**Finding a crystal with a given band gap among crystals that contain germanium**

Suppose we want a crystal with a band gap of 1.10 eV, give or take 0.20 eV, among 10 crystals that contain germanium. We calculate the band gap of the candidates one by one with LDA, using VASP 6.6.1. Keep in mind that a different method, HSE06, was used to relax the crystal structures before these calculations were done. For each candidate we already know the mean atomic mass, as the following table shows.

```
candidate          mean atomic mass (u)
Si3Ge4SnC8 (Fmm2)                  36.8
SiGeO4 (F-43m)                     27.5
MgCu2GeSe4 (I-4)                   67.5
ZrGe2O6 (P-31m)                    36.9
SiGe5N8 (Pm)                       35.9
HfGeO4 (I4_1/a)                    52.5
ZnCu2GeSe4 (I-4)                   72.6
Mg2GeO4 (I-42d)                    26.5
K2Ge2Pb2O7 (P-3)                   57.7
SiGeN2O (Cc)                       28.9
```

To choose among the candidates, we relied on a trend seen in earlier results for crystals that contain germanium: a higher mean atomic mass mostly goes with a smaller band gap.

The calculation for ZnCu2GeSe4, the first candidate, gives 0.00 eV. We need to bring the value up, so the next crystal should have a lower mean atomic mass. We pick MgCu2GeSe4 (67.5 u) and get 0.22 eV. A straight line through the last two results puts the target at a mean atomic mass of about 47.1 u. Of the candidates left, HfGeO4 comes nearest, with 52.5 u, and it gives 4.24 eV. This is too high, so we next take a crystal with a higher mean atomic mass: K2Ge2Pb2O7, whose mean atomic mass is 57.7 u. It gives 3.03 eV. In all, four runs were made. Read together with the rule behind the search, their results put the mean atomic mass of the wanted crystal between 57.7 u and 67.5 u. No remaining candidate has a mean atomic mass in that range, so the search ends without a result. The closest was MgCu2GeSe4, at 0.22 eV.